For Bi3TeSe2 (P-3m1), we searched for the biaxial strain in the (0001) plane at which the density equals 8.103 g/cm³ to within 0.020 g/cm³, using PET-OMat-S+D3(BJ) as implemented in UPET. The setting can take only the values -3, -1.5, 0, +1.5 and +3 %, and no other values were available for the calculations.

The search begins at 0 %, with a result of 8.227 g/cm³. Our value is too high. We know that stretching a crystal usually lowers its density, so the next setting to try is +3 %, and it yields 8.094 g/cm³.

This value is close enough to the target of 8.103 g/cm³, and no further runs are needed. An interpolation between the runs places the exact target of 8.103 g/cm³ at about +2.80 %.